The task is to find a crystal with an effective electron mass of 0.56 mₑ, within 0.02 mₑ, among 10 crystals of four elements. Each candidate is calculated separately with PBEsol in GPAW.

Earlier calculations give the band gap of every candidate. These values are collected in the following table.

| candidate | band gap (eV) |
|---|---|
| LiY3Se2S3 (P-62m) | 2.142 |
| Si2SnPbO8 (Pmmm) | 0.876 |
| BaHf2PbS6 (P4/mmm) | 0.556 |
| YScInN3 (P3m1) | 1.118 |
| Mg5HgSe2S4 (P3m1) | 1.265 |
| Rb2SnPbI6 (P4/mmm) | 0.525 |
| MgGePN (P3m1) | 1.267 |
| Lu2TaNbO8 (P2) | 3.518 |
| CsKMgSe2 (P-4m2) | 1.510 |
| CsNaPb2I6 (P4/mmm) | 1.160 |

For crystals of four elements, previous results link the two properties. A larger band gap usually comes with a larger effective electron mass. This guides the choice.

1. For BaHf2PbS6, the first candidate, the calculation yields 0.23 mₑ.
2. This is too low, so a crystal with a larger band gap comes next. It is Si2SnPbO8, with a band gap of 0.876 eV, and it gives 0.22 mₑ.
3. The result for Si2SnPbO8 moved away from the target, against the rule of thumb. The band gap is evidently not all that counts. The search continues. The next candidate, CsNaPb2I6, has a larger band gap of 1.160 eV, since the last result was too low. It gives 0.16 mₑ.
4. For CsNaPb2I6, the value moved the wrong way. So the band gap does not decide the matter alone. The search proceeds. Since the value is too low, the next candidate should have a larger band gap. For CsKMgSe2 (1.510 eV), the result is 0.29 mₑ.
5. By a linear estimate from the last two results, the target corresponds to a band gap near 2.237 eV. The closest remaining candidate is LiY3Se2S3 (2.142 eV), which yields 0.55 mₑ.

The tolerance is satisfied. The search ends with this crystal.